This section searches for the biaxial strain in the (001) plane that brings the volume per atom of MgAg (CsCl type) to 18.527 Å³, to within 0.070 Å³, using TPSS calculations in VASP 6.6.1. The choice is limited to -1.5, 0, +1.5 and +3 %, since these are the only settings at which runs can be made.

A first run is made at 0 %. It gives 18.170 Å³. Here the value is too low, and stretching a crystal usually gives it more volume. This points to +1.5 % as the next setting, which yields 18.348 Å³.

A linear estimate from the last two results places the target near +3.0 %, so the next run is at +3 %, the closest setting. It gives 18.681 Å³. Since the results for +1.5 % and +3 % bracket 18.527 Å³ but neither is within the tolerance, no available setting meets the target. The closest result, 18.681 Å³, comes from +3 %. A linear estimate between the two puts the target at approximately +2.3 %.